Using SIESTA with PBE+D3(BJ), we calculate the minimum direct gap of 11 films that contain sulfur, one at a time, until one reaches 1.694 eV within 0.060 eV.

The table below lists the mean nearest-neighbour distance for every candidate, taken from earlier calculations.

```
candidate,crystal structure,film,mean nearest-neighbour distance (Å)
Zn2Cd2TeS3(11-20),–,"8 Å, Te at the surface",2.4093
CdS(10-10),wurtzite,14.3 Å,2.5140
Cd2SeS(11-20),P3m1,6.4 Å,2.5512
CdZnS2(11-20),R3m,6.0 Å,2.3714
MgCdSeS(11-20),P3m1,4.2 Å,2.4657
ZnHgSeS(11-20),P3m1,6.2 Å,2.4158
In2CuPS2(100),I-4m2,8.0 Å,2.4166
CdHgS2(11-20),P3m1,4.2 Å,2.4964
Li2SO4(100),P2_1/c,8.1 Å,1.6276
Ba2SO(11-20),R-3m,6.2 Å,2.7168
BaS2(001),Cmcm,15.0 Å,2.4929
```

We are guided by a trend from earlier results for films that contain sulfur: a larger mean nearest-neighbour distance mostly comes with a smaller minimum direct gap. The first result, for MgCdSeS(11-20), is 2.941 eV. The result is above the target. Next is Ba2SO(11-20), with a larger mean nearest-neighbour distance of 2.7168 Å, giving 1.655 eV. This is the crystal we were after, which completes the search.